# Screening crystals of space group C2/m that contain oxygen for a target minimum direct gap

In this example we search 10 crystals of space group C2/m that contain oxygen for one with a minimum direct gap of 3.61 eV, within 0.08 eV. Each candidate's minimum direct gap is calculated in turn with LDA in SIESTA. Before these calculations, the crystal structures were relaxed with a different method, PBEsol.

We can make use of the mean atomic mass, which is known for every candidate and given in this table.

<table>
<tr><th>candidate</th><th>mean atomic mass (u)</th></tr>
<tr><td>In2Si2O7</td><td>36.16</td></tr>
<tr><td>Al2O3</td><td>20.39</td></tr>
<tr><td>Li2GaInO4</td><td>32.80</td></tr>
<tr><td>Ga2O3</td><td>37.49</td></tr>
<tr><td>Al2Ga2GeO8</td><td>30.31</td></tr>
<tr><td>Zr3Hf2O10</td><td>52.71</td></tr>
<tr><td>In2O3</td><td>55.53</td></tr>
<tr><td>LiNbO3</td><td>29.57</td></tr>
<tr><td>Li2ScGaO4</td><td>24.07</td></tr>
<tr><td>Cd2As2O7</td><td>44.24</td></tr>
</table>

We can use earlier results for crystals of space group C2/m that contain oxygen here: those with a higher mean atomic mass mostly have a smaller minimum direct gap, so this guides the choice.

We start with In2O3, whose minimum direct gap comes out as 0.77 eV. Too low. Following the rule of thumb, we move to a lower mean atomic mass and try LiNbO3 (29.57 u), which gives 3.66 eV. This lies within the tolerance, so we have found our crystal after two runs.